How the biaxial strain in the (001) plane sets the volume per atom of Ge3Sn5 (P-43m)

This section asks which biaxial strain in the (001) plane gives Ge3Sn5 (P-43m) a volume per atom of 31.1 Å³, within 0.1 Å³. Each run is a PBE calculation in CP2K. The calculations are limited to a fixed set of settings, namely -2.4, -1.2, 0, +1.2 and +2.4 %.

The search begins at 0 %, with a result of 31.9 Å³.

It is well established that stretching a crystal usually gives it more volume. With the current value too high, the sensible next choice is -2.4 %, and it yields 31.1 Å³. This is close enough to the target of 31.1 Å³, within the tolerance, and the search ends after two runs.